The task is to find the biaxial strain in the (001) plane at which AgO (P4_2/mmc) has a strain normal to the plane of 0.8 %, within 0.2 %, using r2SCAN calculations in VASP. The calculations can only be run at a fixed set of settings: -1.6, -0.8, +0.8 and +1.6 %.

To begin with, a calculation at +0.8 % yields −0.8 %.

The result so far is too low, and physics points the way: a crystal that is stretched in a plane usually gets thinner across it. Moving accordingly to −0.8 % gives 0.8 %.

That meets the target within the tolerance, so no further runs are needed.